This search targets a mean nearest-neighbour distance of 2.2423 Å (within 0.0010 Å) for ScAlIn2N4 (R3m), varying the biaxial strain in the (0001) plane. All runs use SevenNet-0 in SevenNet 0.13.0. Runs can be performed at -1, -0.5, 0, +0.5 and +1 %, but not at any intermediate setting.

Our first run is at +1 % and gives 2.2499 Å.

The result so far is too high. Since stretching a crystal usually moves its atoms apart, we move to +0.5 %, which gives 2.2444 Å.

Going further in the same direction, to -0.5 %, yields 2.2336 Å.

The target lies between the results at -0.5 % and +0.5 %, so we try 0 % in between, which gives 2.2391 Å.

Between the neighbouring settings 0 % and +0.5 % the result passes through 2.2423 Å, yet neither run falls within the tolerance. Of the two, +0.5 % is closer, giving 2.2444 Å. Interpolating linearly, we expect the target at roughly +0.30 %.